The aim is a crystal with a surface energy of 0.712 J/m², within 0.020 J/m², chosen from 9 films that contain indium. Candidates are calculated one by one with MACE-MPA-0+D3(BJ) in MACE 0.3.16.

Here is the mean nearest-neighbour distance of each candidate, as found in earlier calculations.

```
candidate         crystal structure    film  mean nearest-neighbour distance (Å)
InCdAgSe3(010)                   Cm   4.3 Å                                2.570
In5Sb2As3(100)                I-4m2   4.4 Å                                2.678
Sc4InN5(100)                   C2/m  13.8 Å                                2.138
In2PN(11-20)                   P3m1   3.9 Å                                2.193
InCu3O2(100)                     P2  13.6 Å                                1.909
Al2InP2N(11-20)                P3m1   7.5 Å                                2.156
Sc2GaInO6(10-10)              P-3m1  11.7 Å                                2.033
In5SbAs2P2(100)               I-4m2   4.3 Å                                2.576
In4AsP3(11-20)                  R3m   8.4 Å                                2.538
```

Within films that contain indium, earlier results point to a trend: the mean nearest-neighbour distance and the surface energy mostly move in opposite directions. I choose the next candidate with this in mind.

I start with Sc4InN5(100), whose surface energy comes out at 3.431 J/m².

Since the value lies above the target, I choose a crystal with a larger mean nearest-neighbour distance. This is In5Sb2As3(100) (2.678 Å), which gives 0.552 J/m².

From a linear estimate based on the last two results, the target should lie near a mean nearest-neighbour distance of 2.648 Å. The closest remaining candidate is In5SbAs2P2(100) (2.576 Å). It gives 0.595 J/m².

The result is too low. The next candidate should have a smaller mean nearest-neighbour distance, so I take In4AsP3(11-20), with 2.538 Å, and obtain 0.720 J/m².

The crystal I was looking for is In4AsP3(11-20), with 0.720 J/m².